Which biaxial strain in the (010) plane brings the minimum optical phonon frequency of MgAl2O4 (Imma) to 218.7 cm⁻¹, within 0.6 cm⁻¹? Calculations with PBE, carried out in the unnamed plane-wave code, settle this. Calculations can be run only at the settings -1.2, 0, +1.2 and +2.4 %.

At 0 %, the calculation yields 222.1 cm⁻¹.

The first result is too high. A second run at +1.2 % is needed to see the trend, and it gives 218.4 cm⁻¹.

The result falls within the tolerance around the target. The search is complete after two runs.

The exact target of 218.7 cm⁻¹ would lie at roughly +1.10 %, by interpolation between the runs.